# Matching a desired band gap within a set of crystals that contain oxygen

The question here is which of 11 crystals that contain oxygen has a band gap of 1.7 eV, to within 0.2 eV. I calculated the band gap of the candidates one after another with PBEsol, using VASP. Earlier calculations provide the formation energy for each of the candidates. These values are collected in the table below.

<table>
<tr><th>candidate</th><th>structure</th><th>formation energy (eV/atom)</th></tr>
<tr><td>Lu2VAsO8</td><td>I-4m2</td><td>−2.7426</td></tr>
<tr><td>BaLi2MgAsPO8</td><td>P3</td><td>−2.4286</td></tr>
<tr><td>Ti2FeNiO6</td><td>R3</td><td>−2.2233</td></tr>
<tr><td>Mg3ZnSi2O8</td><td>Pmc2_1</td><td>−2.7081</td></tr>
<tr><td>ZrHf2SiO8</td><td>Imm2</td><td>−3.2900</td></tr>
<tr><td>Ca2RuBiO6</td><td>Fm-3m</td><td>−1.6845</td></tr>
<tr><td>Al2MoO6</td><td>P-31m</td><td>−2.5902</td></tr>
<tr><td>Ti2AlBiO6</td><td>P4/mmm</td><td>−2.1751</td></tr>
<tr><td>SnSiO4</td><td>Pmmm</td><td>−2.0574</td></tr>
<tr><td>Mg4ZrGeO8</td><td>I-4</td><td>−2.6375</td></tr>
<tr><td>AlCo4SiO8</td><td>F-43m</td><td>−1.6087</td></tr>
</table>

Within crystals that contain oxygen, earlier calculations show that the band gap mostly moves against the formation energy, such that a higher formation energy means a smaller band gap. The search followed this trend.

I started the search with AlCo4SiO8, whose band gap came out as 0.0 eV. The value falls short of the target. I therefore chose a candidate with a lower formation energy, namely SnSiO4 (−2.0574 eV/atom), and obtained 1.7 eV. With 1.7 eV, SnSiO4 lies within the tolerance of the target. The search took two runs.